The band gap of Si5GeN8 (Pm) depends on the biaxial strain in the (001) plane. We look for the biaxial strain in the (001) plane at which it equals 3.624 eV, within 0.030 eV. All runs use PBE in VASP 6.6.1. Only the settings 0, +1, +2 and +3 % are available for the calculations.

We begin at 0 %. The result is 3.929 eV. The first setting lies at the end of the range. Its value is too high. So the search continues on the one side that is left, with +2 %. This gives 3.614 eV. We are done. The setting +2 % gives 3.614 eV, which meets the target of 3.624 eV. In total we needed two runs. If we interpolate between the runs, the exact value 3.624 eV lies at roughly +1.94 %.